Search over pressure for the target mean nearest-neighbour distance of Ti (hcp)

The goal is the pressure that brings the mean nearest-neighbour distance of Ti (hcp) to 2.862 Å, with a tolerance of 0.005 Å. The runs use PET-MAD-S 1.6 in UPET. The search is limited to the settings 0, 3, 6, 9 and 12 GPa.

Starting at 0 GPa, the calculation gives 2.889 Å. The current result is too high, and pressure usually brings the atoms closer together. The next run therefore uses 6 GPa and yields 2.831 Å. The last two runs, joined by a straight line, point to roughly 2.8 GPa. At 3 GPa, the nearest available setting, the result is 2.859 Å. That is within the tolerance, which ends the search after three runs.